A target band gap among crystals that contain yttrium

We now seek, among 10 crystals that contain yttrium, a crystal with a band gap of 1.843 eV, allowing 0.200 eV. The band gap is obtained with optB88-vdW in VASP 6.6.1 for one candidate after another. All crystal structures were first relaxed with a different method, namely r2SCAN, and then used in these calculations. Before any calculation, we have the mean atomic mass of each candidate, as listed below.

| candidate | structure | mean atomic mass (u) |
|---|---|---|
| Y2MgO4 | I4/mmm | 38.0 |
| LuYTl6 | P4/mmm | 186.3 |
| Y2TaNbO8 | P2 | 48.3 |
| Y2AlN3 | Immm | 41.1 |
| YScO3 | Cm | 36.4 |
| YScIn2N4 | I-4m2 | 52.4 |
| Y4Zn2CuIr | R-3m | 92.8 |
| Y3In2N5 | Immm | 56.6 |
| YTaO4 | P2/c | 55.6 |
| YRe2SiC | Cmcm | 100.3 |

In earlier results for crystals that contain yttrium, the crystals whose mean atomic mass is higher mostly have a band gap that is smaller. This trend guides the choice.

We begin with Y4Zn2CuIr and obtain 0.000 eV.

The result lies below the target. We therefore turn to a crystal with a lower mean atomic mass, namely Y2AlN3 (41.1 u), and obtain 0.728 eV.

To bring the value up, we move to a lower mean atomic mass and take YScO3, at 36.4 u. The calculation gives 3.860 eV.

Since the value is too high, the next candidate is Y2MgO4, with a higher mean atomic mass of 38.0 u. Its result is 3.155 eV.

At this point the search ends without a match. The results so far, together with the rule that guided the search, indicate that the crystal we want should have a mean atomic mass between 38.0 u and 41.1 u. None of the untried candidates falls in that range. The closest result came from Y2AlN3, at 0.728 eV.